The task here is to find the biaxial strain in the (010) plane at which the band gap of YSc2AlN4 (C2/m) comes to 0.71 eV, within 0.01 eV. We answer it by calculation with r2SCAN in VASP. We are restricted to the settings -1, 0, +1 and +2 %, since these are the only ones for which calculations can be run.

At 0 %, the starting point, the result is 0.77 eV. That lies above the target, but from one point we cannot yet tell the direction. A second run at +1 % gives 0.80 eV. The last step went the wrong way, so the next run is made on the other side, at -1 %. It gives 0.71 eV. That is within the tolerance, and the search stops here.